Using PET-MAD-S 1.6 in UPET 0.3.1, we look for the share of Zn replaced by Cd that gives ZnTe (zinc blende) a lattice parameter a of 6.21 Å, within 0.02 Å. For this question the available settings are 0, 25, 50, 75 and 100 %, and the answer must be drawn from among them.

At 75 %, the starting point, the result is 6.44 Å. The value is too high. Since one run alone does not show which way to go, we make a second at 100 %, which gives 6.55 Å. A linear estimate from the last two runs places the target near 23 %. We take the nearest available setting, 25 %, and obtain 6.22 Å. That is within the tolerance, and the search stops here.